This search looks for a crystal with a maximum gap near the Fermi level of 0.278 eV, within 0.060 eV, among 10 arsenic-doped crystals. Each candidate is calculated separately with r2SCAN as implemented in VASP.

Values of change in volume per atom for the candidates, as obtained in earlier calculations, are collected below.

| candidate | crystal structure | defect | change in volume (%) |
|---|---|---|---|
| GaAlP2 | R3m | As-doped, cell of 28 atoms | 0.861 |
| MgZnSe2 | P3m1 | As-doped, cell of 36 atoms | 0.102 |
| Cd2SeS | R3m | As-doped, +0.5% biaxial strain in the (0001) plane, cell of 28 atoms | 0.478 |
| Si3Ge | P3m1 | As-doped, cell of 36 atoms | 0.223 |
| SiGe | wurtzite | As-doped, cell of 36 atoms | 0.101 |
| RuS2 | Pa-3 | As-doped, cell of 24 atoms | 1.364 |
| Hf3N4 | I-43d | As-doped, cell of 28 atoms | 10.912 |
| GaAlN2 | Cm | As-doped, cell of 24 atoms | 7.324 |
| Pb3O4 | Pbam | As-doped, cell of 28 atoms | -3.152 |
| Si9Ge | R3m | As-doped, cell of 40 atoms | 0.068 |

Among arsenic-doped crystals, a larger change in volume per atom has in earlier results mostly gone with a larger maximum gap near the Fermi level, and the choice is made accordingly.

The first calculation, for As-doped Hf3N4, gives 1.423 eV.

As the result lies above the target, As-doped GaAlP2 is chosen next for its smaller change in volume per atom of 0.861 %. It yields 0.938 eV.

The result is too high. The next candidate therefore has a smaller change in volume per atom: As-doped Si9Ge, at 0.068 %, which gives 0.349 eV.

With the value too high, the next choice is As-doped Pb3O4, whose change in volume per atom of -3.152 % is smaller. The calculation gives 0.288 eV.

With this result the target of 0.278 eV is met within the tolerance, and the search among the crystals ends here.